At which shear strain between [110] and [001] does the Fermi velocity of V2CrFe (Heusler) come to 3.406 ×10⁵ m/s? We accept results within 0.006 ×10⁵ m/s. The calculations use r2SCAN in VASP. Only the following settings are possible for the runs: 0, +1.5, +3 and +4.5 %.

At 0 %, the first run gives 3.423 ×10⁵ m/s. The search started at one end of the range, and the result was too high. That leaves only the settings on one side. I chose +3 % for the next run. The result was 3.346 ×10⁵ m/s. One of the runs at 0 % and +3 % is too high and one is too low. So we choose +1.5 %, between them. The result is 3.393 ×10⁵ m/s. 0 % and +1.5 % are neighbouring settings. Their results enclose the target of 3.406 ×10⁵ m/s. Still, both miss the tolerance. The nearer result is for +1.5 %, at 3.393 ×10⁵ m/s. A straight line between them meets the target at about +0.8 %.

Here are all the runs, from first to last.

| strain (%) | mean Fermi velocity (×10⁵ m/s) |
|---|---|
| 0 | 3.423 |
| 3 | 3.346 |
| 1.5 | 3.393 |